Strain along the line at right angles to a shortest lattice vector under uniaxial stress needed for a target mean nearest-neighbour distance in TaWSe2S2 (single layer)

At which strain along the line at right angles to a shortest lattice vector under uniaxial stress does the mean nearest-neighbour distance of TaWSe2S2 (single layer) reach 2.479 Å, within 0.001 Å? Calculations with PBE in CP2K answer this. The data set covers -1.6, -0.8, 0, +0.8 and +1.6 % and no other settings.

We start at -0.8 %. This gives 2.470 Å. The value so far is too low. Since stretching a crystal usually moves its atoms apart, the next run uses +0.8 %. It gives 2.476 Å.

Drawing a straight line through the last two results puts the target near +1.60 %. The closest setting we can use is +1.6 %. The result is 2.479 Å. This matches the target of 2.479 Å within the tolerance. The search stops after three runs.